At which biaxial strain in the (0001) plane does the volume per atom of AlBN2 (P3m1) come to 7.749 Å³, within 0.020 Å³? The search answers this with PET-OMAD-S calculations in UPET. Calculations are available only at -3, -2, -1 and 0 %.

At 0 %, the first run gives 8.178 Å³. A result that is too high calls for a change of setting. The change is chosen because stretching a crystal usually gives it more volume. −2 % is taken next. It yields 7.900 Å³.

The straight line through the last two points gives −3.1 %. The nearest possible setting is −3 %. There the value is 7.763 Å³. The target of 7.749 Å³ is reached within the tolerance. The search ends after three runs.